Target: a volume per atom of 20.664 Å³ ± 0.040 Å³ for Cd2SeS (P4/mmm). Setting varied: biaxial strain in the (001) plane. Method: PBEsol in GPAW 26.7.0. Runs are available only at -1, 0, +1 and +2 %.

Run 1 at 0 %: 20.916 Å³. The last result is too high. Given that stretching a crystal usually gives it more volume, the search continues with −1 %. The result there is 20.653 Å³. The result matches the target of 20.664 Å³ within the tolerance, so the search stops after two runs. By interpolation between runs, a value of exactly 20.664 Å³ corresponds to about −0.96 %.